We look for the strain along [110] under uniaxial stress at which SiO2 (rutile) has a density of 4.356 g/cm³. A deviation of up to 0.008 g/cm³ is accepted. Each run is an LDA calculation with CP2K. The list of possible settings is fixed: -1.2, 0, +1.2 and +2.4 %. Runs at other settings are not possible.

At +1.2 %, the first calculation gives 4.295 g/cm³. The search stands at a value that is too low. It is known that stretching a crystal usually lowers its density. Following that, the next setting is -1.2 %. It gives 4.379 g/cm³. A linear estimate from the last two points puts the target near -0.5 %. We run 0 %, the closest setting. It gives 4.337 g/cm³. None of the available settings hits the target of 4.356 g/cm³. It sits between the results for the adjacent settings -1.2 % and 0 %. Both are outside the tolerance. Of the two, 0 % is closer, with 4.337 g/cm³. Linear interpolation reaches the target at about -0.5 %.